For Mo2TeSe2S (P2_1/m), the biaxial strain in the (001) plane is sought at which the band gap equals 0.88 eV, within 0.02 eV. Calculations with vdW-DF-cx, carried out in SIESTA, provide the answer. Structural relaxation preceded these calculations and was carried out with r2SCAN+D3(BJ). It should be understood that results can be obtained solely at -1.2, 0, +1.2 and +2.4 %.

The initial run is made at +2.4 %. It gives 0.47 eV.
The next run uses 0 % and gives 0.82 eV. It was chosen because the first run, at a setting at one end of the range, had given a value that was too low, which left only settings on one side.
Although the change moved toward the target, it fell short, so the search proceeds further, to -1.2 %. The result there is 0.92 eV.
The target of 0.88 eV lies between the results for the neighbouring settings -1.2 % and 0 %, but neither result is within the tolerance. The closer of the two is -1.2 %, with 0.92 eV. A straight line between the two results reaches the target at about -0.7 %.